To find a crystal among 10 crystals of space group C2/m whose Debye temperature is 261.07 K, within 10.00 K, we run MACE-MPA-0 calculations in MACE 0.3.16 for one candidate at a time.

For each candidate the mean nearest-neighbour distance is already known from earlier calculations. These values are collected below.

```json
[
  {"candidate": "CdSnO3", "mean nearest-neighbour distance (Å)": 2.075},
  {"candidate": "Sc4GeO8", "mean nearest-neighbour distance (Å)": 1.988},
  {"candidate": "ZrV2N3", "mean nearest-neighbour distance (Å)": 2.028},
  {"candidate": "ScInSi2O7", "mean nearest-neighbour distance (Å)": 1.729},
  {"candidate": "MgZn6O7", "mean nearest-neighbour distance (Å)": 2.151},
  {"candidate": "Zr2Ti2NbN5", "mean nearest-neighbour distance (Å)": 2.168},
  {"candidate": "Co5Pd2", "mean nearest-neighbour distance (Å)": 2.483},
  {"candidate": "Sc2Ti2S7", "mean nearest-neighbour distance (Å)": 2.349},
  {"candidate": "Li4ZnGeO4", "mean nearest-neighbour distance (Å)": 1.909},
  {"candidate": "Hf4CoCu", "mean nearest-neighbour distance (Å)": 2.783}
]
```

For crystals of space group C2/m, a larger mean nearest-neighbour distance mostly goes with a lower Debye temperature, as earlier results show. We use this to choose among the candidates.

We begin with Sc4GeO8, which gives 527.46 K.

Since the result is too high, we move to Co5Pd2, whose mean nearest-neighbour distance of 2.483 Å is larger. Its result is 411.34 K.

This is too high, so we turn to a crystal with a larger mean nearest-neighbour distance: Hf4CoCu, with 2.783 Å. It gives 257.37 K.

This is the crystal we wanted, and the search ended after three runs.